## Search over strain along [110] under uniaxial stress for a target density of VO2 (rutile)

Runs with HSE06 in the unnamed plane-wave code were carried out on VO2 (rutile) to find the strain along [110] under uniaxial stress that gives a density of 4.65 g/cm³, within 0.01 g/cm³. The choice of setting is confined to -1, 0, +1 and +2 %, as runs cannot be performed anywhere else.

A first run was made at +1 %, giving 4.69 g/cm³.

The value obtained so far is too high. Since stretching a crystal usually lowers its density, the next run is made with +2 %, which gives 4.65 g/cm³.

The result lies within the tolerance of the target, and no further runs are made. In total, two runs were required.